Searching crystals of three elements for a target elastic constant C12

To identify which of 14 crystals of three elements has an elastic constant C12 of 30.4 GPa within 6.0 GPa, we calculate the candidates one at a time with PBEsol in VASP 6.6.1.

For each candidate, the volume per atom is known from earlier calculations and appears in the table below.

```
candidate,structure,volume per atom (Å³)
Ti3VC4,Pm-3m,9.582
Sc3GaC,Pm-3m,17.452
RbZnF3,cubic perovskite,13.893
LiIn2Pt,Heusler,17.252
YAlO3,P3m1,11.816
GaIn3P4,P-4m2,23.990
Mg2GeO4,P-3m1,11.009
In3As2P,I-4m2,27.278
NiRu2Mo,P-6m2,13.243
GaInP2,P3m1,22.682
CsLaS2,R-3m,31.518
BaCaO2,P-6m2,16.890
V6CN2,P-31m,10.342
KSnBi,P6_3mc,37.736
```

We rely on earlier results for crystals of three elements, in which a larger volume per atom mostly accompanies a lower elastic constant C12, to select among the candidates.

We start with RbZnF3, whose elastic constant C12 comes out at 54.6 GPa. Since the result is too high, the next candidate has a larger volume per atom. For LiIn2Pt (17.252 Å³), we obtain 89.5 GPa. With LiIn2Pt, the result moves the wrong way, against the rule of thumb. This means volume per atom does not account for everything, and we go on with the search. Being above the target, this points to a crystal with a larger volume per atom, and GaIn3P4, at 23.990 Å³, yields 30.5 GPa. This crystal is the one sought, and the search ends.